## Finding the biaxial strain in the (001) plane that gives Nd2V2O7 (Fd-3m) a desired in-plane stress

At which biaxial strain in the (001) plane does the in-plane stress of Nd2V2O7 (Fd-3m) come to -10.3 GPa, within a tolerance of 1.0 GPa? To answer this, a series of PBEsol calculations was run in VASP. Calculations are available only at -3, -1.5, +1.5 and +3 %, so the answer can be given only in terms of these settings.

A first calculation at +1.5 % gives a value of 4.8 GPa. It is established that more stretching needs more tensile stress. As the value found up to this point is too high, the search continued at -1.5 %, where the calculation gave -5.1 GPa. A straight line through the last two runs reaches the target at about -3.1 %. The nearest available setting is -3 %, which gives -10.4 GPa. At -3 %, the calculation gives -10.4 GPa, which is close enough to -10.3 GPa, and the search therefore stops after three runs.